The task is to find a crystal with an effective hole mass of 1.35 mₑ, within 0.08 mₑ, among 9 crystals of three elements. Each candidate is calculated separately with BLYP in VASP 6.6.1. The crystal structures had been relaxed beforehand with a different method, PBEsol. For each candidate, the band gap is already known from previous calculations. The table below shows these values.

```
candidate	structure	band gap (eV)
Al5Ga2As7	C2	1.48
TiSi3O8	P3m1	4.26
Si3GeO8	P3m1	4.78
MgCdO2	P-4m2	1.24
PbTeO3	P2_1/m	2.37
Sc5In2N7	C2/m	0.96
Si3SnO8	P3m1	3.17
CaTeO3	P2_1/m	2.94
Ga5AsP4	R3m	1.29
```

Earlier results for crystals of three elements show that those with a larger band gap mostly have a larger effective hole mass. This trend guides the choice of the next candidate. The first candidate is TiSi3O8. Its effective hole mass comes out as 1.50 mₑ. Too high a result points to a crystal with a smaller band gap. The choice is Si3SnO8, with 3.17 eV. It yields 2.20 mₑ. Against the rule of thumb, Si3SnO8 lies further from the target than before. The band gap is therefore not the only influence. The search goes on. The next candidate, PbTeO3, has a smaller band gap of 2.37 eV, since the last result was too high. It gives 1.31 mₑ. The tolerance is satisfied. The search ends with this crystal.